Among 12 crystals that contain tellurium, I looked for one with a Debye temperature of 245.3 K (within 5.0 K), calculating the candidates one after another with PET-OMAD-S in UPET.

Here are the values of mean nearest-neighbour distance for the candidates, all from earlier calculations:

| candidate | structure | mean nearest-neighbour distance (Å) |
|---|---|---|
| Zn3CdTeS3 | P3m1 | 2.3859 |
| KNaHgTe2 | P-4m2 | 3.0682 |
| PdTe | NiAs type | 2.7876 |
| Ge8TeSe7 | C2/m | 2.7838 |
| Sn4TeS3 | R-3m | 2.9108 |
| La3PbTe4 | Pm-3m | 3.2027 |
| PdPt2Te6 | R-3 | 2.7049 |
| Nb3Cu2TeS6 | Amm2 | 2.3683 |
| Zn2Cd2Te3Se | R3m | 2.6082 |
| Mg4Te3S | Cm | 2.6214 |
| Mg3CdTe4 | Cm | 2.7884 |
| HgSnTeS | Pmm2 | 2.7091 |

For crystals that contain tellurium, earlier results show that the Debye temperature is mostly lower where the mean nearest-neighbour distance is larger, so the search follows that trend.

The search begins with Zn2Cd2Te3Se, for which the Debye temperature is 188.6 K.

The value falls short, so the next choice is Nb3Cu2TeS6, whose mean nearest-neighbour distance of 2.3683 Å is smaller. Its result is 326.6 K.

The result is too high, so a crystal whose mean nearest-neighbour distance is larger comes next. That is Zn3CdTeS3 (2.3859 Å), which gives 262.9 K.

Going by the results so far and the rule that guided the search, the crystal we want should have a mean nearest-neighbour distance somewhere between 2.3859 Å and 2.6082 Å, but none of the candidates still untried falls in that range. The closest result came from Zn3CdTeS3, at 262.9 K, so this is where the search ends after three runs.